Finding the right thickness of a film with (110) faces for a chosen ionisation energy in MgSiN2 (I-42d)

The aim is to find the thickness of a film with (110) faces that gives MgSiN2 (I-42d) an ionisation energy of 5.896 eV, within 0.020 eV. This is worked out with a series of calculations using HSE06@PBE in GPAW. For the geometry, an earlier relaxation with PBEsol was used. The choice is limited to the settings that can actually be calculated, namely 4.9, 8.1, 11.4 and 14.7 Å.

To begin with, a run at 11.4 Å gives 6.240 eV. That is too high, and a single run does not show which way to go, so the next run is at 8.1 Å. It gives 6.217 eV. This is closer, but not there yet. The next run goes further, to 4.9 Å, and gives 5.909 eV. That is close enough, and the search ends.